The question was at which biaxial strain in the (11-20) plane the strain normal to the plane of MnAlFe2 (Heusler) would reach -0.8 %, within 0.2 %. Calculations with SevenNet-l3i5+D3(BJ) in SevenNet 0.13.0 were used to answer it. No settings other than -2, -1, +1 and +2 % could be used for the runs.

Starting at -1 %, the calculation gave 0.8 %. So far the result had been too high. It is known that a crystal that is stretched in a plane usually gets thinner across it. The search therefore moved to +1 %, and this gave -0.8 %. This lay within the tolerance of the target, and the search ended there after two runs.